## Crystals that contain sulfur: identification of a crystal with a specified band gap

A crystal with a band gap of 1.494 eV (tolerance 0.100 eV) is sought among 12 crystals that contain sulfur. Each candidate is calculated in turn, using G0W0@PBE in ABINIT 10.8.3. Relaxation of the structures had been done with PBEsol in advance. The mean atomic mass, already known, is listed for each candidate:

```
candidate         structure  mean atomic mass (u)
RbAgS                P4/nmm                    75
RbNaS                P4/nmm                    47
BaHfS3     cubic perovskite                    82
ZnHgS2                 P3m1                    83
SrHfS3     cubic perovskite                    72
KAuS                   Cmcm                    89
Na2S           antifluorite                    26
Mg2SeS                P-4m2                    40
BaCa2S3               P-3m1                    52
ZnS             zinc blende                    49
MgZnHgS3               P3m1                    64
CdS                wurtzite                    72
```

Previous results show that, for crystals that contain sulfur, the mean atomic masses and band gaps mostly move in opposite directions: a higher mean atomic mass goes with a smaller band gap. The choice was made accordingly. Starting with Mg2SeS, a band gap of 4.353 eV is obtained. Since the result is too high, ZnHgS2 follows, its mean atomic mass being higher at 83 u. It gives 1.059 eV. Linear estimate: mean atomic mass about 77 u. The closest remaining candidate is RbAgS, at 75 u. Result: 1.448 eV. This result meets the target of 1.494 eV, so the crystal sought has been found, after three runs.